Using LAMMPS at the Stillinger-Weber level, I search for the share of Se replaced by S that brings the volume per atom of ZnSe (wurtzite) to 20.86 Å³, with a tolerance of 0.20 Å³. The settings available to me were 0, 25, 50, 75 and 100 %, and I have no results in between.

The initial run at 0 % gives a value of 22.77 Å³. I began at an extreme of the setting range and obtained a value above the target. That left settings on one side only, and I continued with 50 %, which yielded 21.45 Å³. The last two runs, joined by a straight line, put the target at roughly 72 %. At 75 %, the nearest available setting, I find 20.75 Å³. This matches the target of 20.86 Å³ within the tolerance, so I stopped the search after three runs.

Below, the runs appear in the order of their execution.

```
share replaced (%)  volume per atom (Å³)
0                                  22.77
50                                 21.45
75                                 20.75
```